The task is to find the biaxial strain in the (111) plane that gives BAs (zinc blende) an in-plane stress of -2.795 GPa, to within 0.600 GPa. The in-plane stress is calculated with PBEsol in VASP 6.6.1. Only the settings -1.6, -0.8, +0.8 and +1.6 % can be computed.

At +1.6 %, the calculation yields 5.519 GPa. The current value is too high. Since more stretching needs more tensile stress, the setting should move accordingly. The next run uses -0.8 %. Its value is -3.071 GPa. With this result the target is met within the tolerance. In total the search took two runs.